### A prescribed volume per atom for YZn (CsCl type) and the strain along [001] under uniaxial stress required to reach it

The aim is to find the strain along [001] under uniaxial stress that brings the volume per atom of YZn (CsCl type) to 22.76 Å³, within 0.02 Å³. This is done by a sequence of calculations with r2SCAN in the unnamed code. The settings open to calculation are restricted to -3, -1.5, 0, +1.5 and +3 %.

A first calculation is made at +3 %, giving 22.87 Å³. The value obtained so far is too high. Since stretching a crystal usually gives it more volume, the next run is made at +1.5 %, which gives 22.77 Å³. This is within the tolerance, and the search ends.